**Choosing from crystals of space group P-43m that contain germanium on the basis of transverse speed of sound**

This entry seeks a crystal with a transverse speed of sound of 3.2 km/s, within 0.1 km/s, among 14 crystals of space group P-43m that contain germanium. Each candidate is calculated in turn with MACE-MPA-0, using MACE.

The volume per atom of each candidate is known from earlier calculations and is listed below.

| candidate | volume per atom (Å³) |
|---|---|
| Zr3GeO8 | 11.24 |
| Ge7Sn | 24.68 |
| Ge3Sn5 | 30.43 |
| Y4Pt4GeSn3 | 24.47 |
| Zr3Ge4Sn | 29.51 |
| Si3Ge5 | 22.05 |
| Si5Ge3 | 21.38 |
| GeSn3Pb4 | 37.36 |
| Ti4Pt4Si3Ge | 17.35 |
| Ge5C3 | 14.59 |
| Ti4Pt4SiGe3 | 17.75 |
| GeSn4C3 | 19.19 |
| Ge7C | 19.91 |
| SiGe7 | 22.88 |

The choice is guided by earlier results for crystals of space group P-43m that contain germanium, in which a larger volume per atom is mostly accompanied by a lower transverse speed of sound.

The first calculation, for Si5Ge3, yields 3.6 km/s. With the result above the target, Y4Pt4GeSn3 follows, having a volume per atom of 24.47 Å³, which is larger. Its result is 1.5 km/s. The straight line through the two most recent results meets the target at a volume per atom of about 21.97 Å³. Nearest of the rest is Si3Ge5, at 22.05 Å³, with a result of 3.2 km/s. With the target of 3.2 km/s met within the tolerance, the search ends here, after three runs, with this crystal.